# Screening crystals with the wurtzite structure by mean nearest-neighbour distance

We search among 12 crystals with the wurtzite structure for one with a mean nearest-neighbour distance of 1.975 Å within 0.030 Å, computing one candidate at a time with PET-OMAD-S in UPET. We start from the mean atomic mass, which is known for all candidates:

\begin{tabular}{lr}
\hline
candidate & mean atomic mass (u) \\
\hline
HfN & 96 \\
LiI & 67 \\
LiBr & 43 \\
GaBi & 139 \\
InSb & 118 \\
ZnTe & 96 \\
LuS & 104 \\
LiF & 13 \\
LiCl & 21 \\
WN & 99 \\
GaSb & 96 \\
MgO & 20 \\
\hline
\end{tabular}

Earlier results indicate that, among crystals with the wurtzite structure, the mean nearest-neighbour distance is mostly larger when the mean atomic mass is higher. We let this guide the search.

The first candidate is LiCl, and its mean nearest-neighbour distance comes out as 2.354 Å.

Too high. Next comes LiF, with a lower mean atomic mass of 13 u. We obtain 1.864 Å.

A straight line through the last two results puts the target at a mean atomic mass of about 15 u. Among the remaining candidates MgO comes nearest (20 u), and it gives 1.978 Å.

That is within the tolerance, so the search has found its crystal.